Calculations with G0W0@LDA in ABINIT 10.8.3 determine the biaxial strain in the (0001) plane at which the band gap of In2S3 (P-3m1) comes to 1.186 eV, within 0.010 eV. Structures had been relaxed with PBE+D3(BJ) before these calculations. The accessible settings are limited to -2, -1, 0, +1 and +2 %.

The first run, at 0 %, gives 1.240 eV. Too high, with no direction known from one run. A second run at -2 % gives 1.309 eV. A straight line through the last two runs reaches the target at about +1.6 %. The nearest available setting, +2 %, gives 1.104 eV. With the target between the results at 0 % and +2 %, the next run at +1 % gives 1.184 eV. This meets the target within the tolerance, and no further runs are needed. Interpolation between the runs puts exactly 1.186 eV at about +0.96 %.

The following table collects each run described, in chronological order.

```
strain (%),band gap (eV)
0,1.240
-2,1.309
2,1.104
1,1.184
```